From 13 crystals of three elements, a crystal is to be identified whose formation energy is −1.5188 eV/atom, within 0.0800 eV/atom. The formation energy is obtained one candidate at a time from HSE06 calculations in VASP.

Earlier calculations provide the volume per atom for every candidate, as shown below.

| candidate | structure | volume per atom (Å³) |
|---|---|---|
| MgSiAs2 | I-42d | 23.324 |
| InBiO3 | Cm | 16.412 |
| AlAgSe2 | P-4m2 | 24.726 |
| AlWO4 | C2/m | 9.870 |
| Li2SiTe3 | Imm2 | 29.264 |
| K2MoO4 | spinel | 17.815 |
| TaTlF8 | Amm2 | 13.969 |
| SiPb6O8 | F-43m | 20.301 |
| SrTiO3 | R-3c | 11.840 |
| Mg5HgO6 | P-6m2 | 12.370 |
| SrGeO3 | cubic perovskite | 10.985 |
| Ca2AuAs | Heusler | 23.980 |
| MgVSe2 | C2/m | 19.674 |

Since earlier results for crystals of three elements show that a larger volume per atom mostly accompanies a higher formation energy, this relation serves as a guide in choosing among the candidates.

The first crystal calculated is TaTlF8, with a result of −2.6891 eV/atom. The value is too low. Taking SiPb6O8 next, whose volume per atom is 20.301 Å³ and thus larger, gives −1.4863 eV/atom. This lies within the tolerance, and the crystal is accordingly the one sought.